Search over shear strain between [1-100] and [11-20] for SiO2 (P6_3/mmc). Target band gap: 7.157 eV within 0.004 eV. Each run is an HSE06@PBE calculation in GPAW. Relaxation of the structures preceded these runs and used PBEsol. The available settings are 0, +1.5, +3 and +4.5 %. No others can be run.

Run 1, at 0 %: 7.170 eV.

Run one was at an extreme setting. The value was above the target. Only one direction is left to search. +3 % was tried next. Result: 7.125 eV.

A straight line through the last two runs reaches the target at about +0.9 %. The nearest available setting is +1.5 %. It gives 7.155 eV.

This is close enough. The search is complete after three runs.